### Crystals that contain sulfur screened for a prescribed minimum direct gap

The aim is to identify which of 15 crystals that contain sulfur has a minimum direct gap of 0.82 eV within 0.06 eV. Candidates are calculated one after another with LDA in VASP. Relaxed structures from PBE served as input for the calculations reported here. The mean atomic mass of each candidate is already known and is listed in the following table.

| candidate | mean atomic mass (u) |
|---|---|
| ScTlS2 (P6_3/mmc) | 78.4 |
| Ge2TeS (Cm) | 76.2 |
| SrSnS3 (R3m) | 60.5 |
| Li2ZnSnS4 (I-42m) | 40.8 |
| Al3GaS6 (R3) | 34.3 |
| Na3Bi2PS6 (P-3m1) | 59.2 |
| SnS2O6 (Pa-3) | 31.0 |
| La4S3N2 (Pnnm) | 75.5 |
| Hf4SeS7 (R3m) | 84.8 |
| Zr3HfS8 (P-43m) | 59.1 |
| Rb2S3 (Cmc2_1) | 53.4 |
| Ge5Te4S (Cm) | 90.6 |
| Zn8SeS7 (P3m1) | 51.7 |
| MgZn3CdS5 (R3m) | 49.3 |
| InS (I4/mcm) | 73.4 |

For crystals that contain sulfur, it is known from earlier results that a higher mean atomic mass is mostly accompanied by a smaller minimum direct gap. This trend is used to select the next candidate.

As the first candidate, Ge5Te4S is calculated, and its minimum direct gap comes out as 0.63 eV.

A lower mean atomic mass is sought in the next candidate because the last result lies below the target. This leads to Hf4SeS7, with 84.8 u, which gives 0.41 eV.

The result for Hf4SeS7 moved away from the target, contrary to the rule of thumb, which shows that the mean atomic mass is not the only factor. The search is continued. A lower mean atomic mass is sought in the next candidate because the last result lies below the target. This leads to InS, with 73.4 u, which gives 0.18 eV.

Contrary to expectation, InS gives a value further from the target. This indicates that the mean atomic mass is not all that counts, and further candidates are considered. A lower mean atomic mass is sought in the next candidate because the last result lies below the target. This leads to Rb2S3, with 53.4 u, which gives 1.22 eV.

Drawing a straight line through the last two points, the target should sit near a mean atomic mass of 61.1 u. SrSnS3 is nearest among those left, with 60.5 u, and comes out at 0.52 eV.

From the last two results, a linear estimate points to a mean atomic mass of roughly 57.5 u. Among those left, Zr3HfS8 is closest with 59.1 u. It returns 0.81 eV.

This is within the tolerance around the target of 0.82 eV, so this crystal is the one sought. The search is ended after six runs.